The search covers 11 crystals that contain niobium, with the aim of finding a Young's modulus of 39.6 GPa (tolerance 5.0 GPa). Candidates were calculated one after another with SevenNet-0 in SevenNet. The table below lists the volume per atom of each candidate as known from earlier calculations.

| candidate | structure | volume per atom (Å³) |
|---|---|---|
| TaNb3W4Mo4 | Cm | 16.7 |
| Li2TaNbSe6 | R3 | 22.7 |
| TiNbV2O8 | Immm | 11.0 |
| SrLi2TaNbO7 | P4/mmm | 12.3 |
| TiNbO4 | Imm2 | 18.6 |
| Nb3VO8 | Cmmm | 12.1 |
| Ti2TaNbCo12 | I4/mmm | 11.8 |
| ZrHf2NbO8 | P-42m | 11.3 |
| NbRe2Mo | C2/m | 16.0 |
| NbSnO4 | Cmmm | 12.5 |
| TiNb3O8 | Cmmm | 11.9 |

For crystals that contain niobium, earlier results indicate that the Young's modulus tends to be lower when the volume per atom is larger. This was used to select the next candidate. The first candidate is Nb3VO8, with a Young's modulus of 153.7 GPa. The value lies above the target. Li2TaNbSe6, whose volume per atom is larger at 22.7 Å³, was calculated next and gives 18.1 GPa. The result is too low. The next candidate, TaNb3W4Mo4, has a smaller volume per atom (16.7 Å³) and gives 87.1 GPa. This is above the target, so a crystal with a larger volume per atom was chosen next: TiNbO4, whose volume per atom is 18.6 Å³. It gives 42.2 GPa. With this result within the tolerance, the search is complete. It required four runs.